**Tuning the strain normal to the plane of Si2GeO6 (C222) by biaxial strain in the (001) plane**

Which biaxial strain in the (001) plane gives Si2GeO6 (C222) a strain normal to the plane of -1.43 %? The tolerance is 0.20 %. Runs with PBEsol in the unnamed code settle this. Only the settings -1.6, -0.8, +0.8 and +1.6 % are available for runs.

The first run, at +0.8 %, gives -1.00 %.

It is known that a crystal that is stretched in a plane usually gets thinner across it. The value reached so far is too high. The next run therefore uses +1.6 %. Its result is -2.03 %.

Between +0.8 % and +1.6 % there is no further setting. Their results enclose the target of -1.43 %. Each misses the tolerance. The best available result is -1.00 %, from +0.8 %. Interpolating linearly gives about +1.13 % for the target.